**Computational search for a given net spin moment per atom in crystals of space group Fmmm**

From a set of 9 crystals of space group Fmmm, a crystal with a net spin moment per atom of 1.50 μB, within 0.05 μB, is to be found by successive PBEsol calculations with VASP. For each candidate, the density of states near the Fermi level obtained in earlier calculations is summarised in the table below.

| candidate | DOS within 0.2 eV of the Fermi level (states/eV per atom) |
|---|---|
| Al2Co3Ag3 | 0.978 |
| Co7Rh | 1.220 |
| Al2Co3Cu3 | 0.903 |
| CoRu2 | 1.589 |
| Al2Co3Pt3 | 1.105 |
| MnHg2Sn2 | 0.381 |
| TiTaN2O | 0.483 |
| Co7Pd | 1.117 |
| Al2Co3Au3 | 0.890 |

For crystals of space group Fmmm, it is known from earlier results that the net spin moment per atom is mostly larger where the density of states near the Fermi level is higher. This relation is applied when candidates are chosen.

1. MnHg2Sn2 is calculated first and gives 0.18 μB.
2. The value falls short of the target, so a candidate with a higher density of states near the Fermi level is chosen. For Co7Rh (1.220 states/eV per atom), 1.54 μB is obtained.

With this value, the target of 1.50 μB is reached, and this crystal was taken as the answer after two runs.